Which of 15 crystals that contain silicon has a shear modulus of 24.6 GPa, within 5.0 GPa? This was determined by calculating the shear modulus of one candidate at a time in UPET with PET-OMAD-S. Values of volume per atom known from earlier calculations are listed below for each candidate:

| candidate | structure | volume per atom (Å³) |
|---|---|---|
| ZrPd12Si3Ge2 | P-6 | 14.536 |
| MgSiSbAs | I2_12_12_1 | 26.371 |
| SiGeO4 | I4_1md | 8.629 |
| TiRu2Si | P4/mmm | 13.070 |
| ZrPt3Si3Ge | Pm | 15.730 |
| Si4GeSnC6 | Cm | 11.465 |
| TaNbSi2 | Amm2 | 15.670 |
| ZrSi4GeN8 | Pm | 11.854 |
| Si8SnC3 | Cm | 15.424 |
| Ta3NbSiC3 | Immm | 12.386 |
| Zr2ZnCuSi4 | P-4m2 | 15.338 |
| W3Mo2Si10 | C2/m | 13.333 |
| ZrSi2 | Cmcm | 16.303 |
| TiNbMo2Si8 | Pm | 13.880 |
| HfSi7C8 | Pm | 11.012 |

Among crystals that contain silicon, shear modulus mostly falls as volume per atom rises according to earlier results. This trend was used to pick the next candidate.

A first calculation for Si4GeSnC6 yields 139.6 GPa.

This is too high, so a crystal with a larger volume per atom is taken next: MgSiSbAs, with a volume per atom of 26.371 Å³. It gives 21.1 GPa.

The result lies within tolerance, so this is the crystal being searched for.